## Finding the biaxial strain in the (0001) plane at which BaSrTi2O6 (R3m) reaches a target effective electron mass

Here is how I found the biaxial strain in the (0001) plane at which BaSrTi2O6 (R3m) has an effective electron mass of 0.97 mₑ, to within 0.01 mₑ. All runs were done with PBEsol+U in Quantum ESPRESSO. For the structures, I took the ones previously relaxed with PBEsol. Runs are possible only at -2, -1, 0 and +1 %, so that is the set of settings to choose from.

I started at −1 % and got 0.73 mₑ. The value was too low. A single run says nothing about the direction, so the second run went to +1 %, where the result was 0.97 mₑ. Since this lies within the tolerance, the search was complete after two runs.